Search among crystals that contain gallium for a target minimum direct gap

We set out to find which of 14 crystals that contain gallium has a minimum direct gap of 0.625 eV, within 0.080 eV, calculating the minimum direct gap with PBEsol+D3(BJ) in GPAW for one candidate at a time. The geometries entering these calculations come from an earlier relaxation with PBE+D3(BJ). We started from the known mean atomic mass of all candidates, given in the table below.

| candidate | structure | mean atomic mass (u) |
|---|---|---|
| Al2Ga3B3N8 | Pmm2 | 25.5 |
| AlGa2B3N6 | Amm2 | 23.6 |
| AlGa4In3S8 | P3m1 | 56.7 |
| GaN | P6_3mc | 41.9 |
| Ga2In6Se5S3 | Pm | 82.5 |
| Ga2In2Se3S | P3m1 | 79.8 |
| Ga8Se7S | P3m1 | 71.4 |
| NaGaBr4 | Cmcm | 68.7 |
| GaInSe2 | P3m1 | 85.6 |
| AlGa4In3Se8 | P3m1 | 80.1 |
| Ga4Se3S | Pm | 68.5 |
| GaS | P6_3mc | 50.9 |
| GaSe | R3m | 74.3 |
| Ga3InTeSe3 | P3m1 | 86.1 |

Since earlier work on crystals that contain gallium found that a higher mean atomic mass usually accompanies a smaller minimum direct gap, the candidates were chosen with this in mind. The first candidate was AlGa4In3S8, whose minimum direct gap came out as 1.136 eV. That was higher than wanted, so the search continued with NaGaBr4, which has a higher mean atomic mass at 68.7 u. Its result was 3.391 eV. With NaGaBr4, the result moved away from the target instead of toward it, a reminder that the mean atomic mass does not decide everything. The search continued. Since the value lay above the target, the next candidate was Ga3InTeSe3, which has a higher mean atomic mass of 86.1 u, and its calculation returned 0.172 eV. A linear estimate from the latest two points places the target at a mean atomic mass of about 83.7 u, and Ga2In6Se5S3, whose mean atomic mass of 82.5 u is closest among those left, gave 0.468 eV. With the value below the target, we moved to Ga2In2Se3S, whose mean atomic mass of 79.8 u is lower, and found 0.528 eV. This is too low, so we turned next to a crystal with a lower mean atomic mass, namely GaSe, whose mean atomic mass is 74.3 u. It gave 0.672 eV. The search therefore stopped with this crystal as the one being looked for.